To find the strain along [010] under uniaxial stress at which the volume per atom of YTaO4 (P2/c) comes to 12.777 Å³ within 0.020 Å³, we ran PET-OMat-S calculations in UPET. Only the settings -2, -1, 0, +1 and +2 % were available for the runs.

At 0 %, the first calculation gave 12.612 Å³. Because stretching a crystal usually gives it more volume and the last result was too low, the next setting followed directly: +2 %. Its run gave 12.783 Å³. With that, the target was met and the search was closed.